This search looks for the biaxial strain in the (0001) plane that brings the band gap of GaBN2 (P3m1) to 2.84 eV, with a tolerance of 0.01 eV, using PBEsol calculations run in Quantum ESPRESSO. The available settings for this search are -0.8, 0, +0.8 and +1.6 %, so the answer has to be taken from these alone.

The first run, at 0 %, gives 2.94 eV. Because the value lies above the target and the direction is not yet known, we add a run at +1.6 %. It yields 3.08 eV.

From a straight line through the latest two values, the target falls at roughly -1.14 %. Running the nearest setting, -0.8 %, gives 2.84 eV. The result is close enough to the target of 2.84 eV, and the search stops after three runs.